To find the strain along [110] under uniaxial stress at which Cd3SnTe2Se2 (P4mm) has a transverse strain of 0.42 % (within 0.04 %), I ran a series of rev-vdW-DF2 calculations with VASP 6.6.1. Runs are only possible at -1.6, -0.8, +0.8 and +1.6 %, so the answer has to come from one of those settings.

The first run, at −0.8 %, gives 0.20 %.

The value so far is too low, and since a crystal that is stretched in one direction usually shrinks across it, the next setting to try is −1.6 %, which gives 0.41 %.

That meets the target within the tolerance, so we can stop here.